We look for the pressure that brings the shortest interatomic distance of SiS2 (Ibam) to 2.037 Å within 0.004 Å, calculating with r2SCAN in the unnamed code. Within this protocol, a run can be made at each of 0, 1.8, 9, 18, 30, 45 and 60 GPa, and at no setting outside this list.

The first run, at 0 GPa, gives 2.135 Å. The value so far is too high. Since pressure usually brings the atoms closer together, the next run moves to 9 GPa, which gives 2.105 Å. From the last two results a linear estimate of 29.4 GPa follows. The nearest available setting to this is 30 GPa, which gives 2.066 Å. A straight line through the last two runs reaches the target at about 45.6 GPa. The nearest available setting is 45 GPa, which gives 2.048 Å. The last two runs, joined by a straight line, point to roughly 54.2 GPa. The closest setting that can be used is 60 GPa, and it yields 2.038 Å. The result lies close enough to the target of 2.037 Å, and the search stops after five runs.